A search among crystals of three elements for a given effective hole mass

The aim of this search is to find which of 8 crystals of three elements has an effective hole mass of 2.1 mₑ, within 0.1 mₑ. The effective hole mass is calculated for one candidate at a time with r2SCAN in VASP 6.6.1.

The band gap of each candidate is known from earlier calculations and is listed below.

| candidate | band gap (eV) |
|---|---|
| HgPbSe2 (I4/mcm) | 0.38 |
| Cd4SeS3 (P-43m) | 1.37 |
| GeC3O8 (C2) | 5.04 |
| Ga3AsP2 (Imm2) | 1.73 |
| MgZn2O3 (Cm) | 1.96 |
| ZrGe5Pb4 (I-4) | 0.36 |
| ZrHf3O8 (Immm) | 4.30 |
| Mg4ZnO5 (I4/mmm) | 3.49 |

Earlier results for crystals of three elements show that those with a larger band gap mostly have a larger effective hole mass, and this guides the choice of candidates.

The search started from Mg4ZnO5, for which the calculated effective hole mass is 0.8 mₑ.

As the value is too low, the search moved to a larger band gap, taking GeC3O8 (5.04 eV). The outcome was 2.1 mₑ.

This identifies the crystal sought, and no further candidates need to be examined.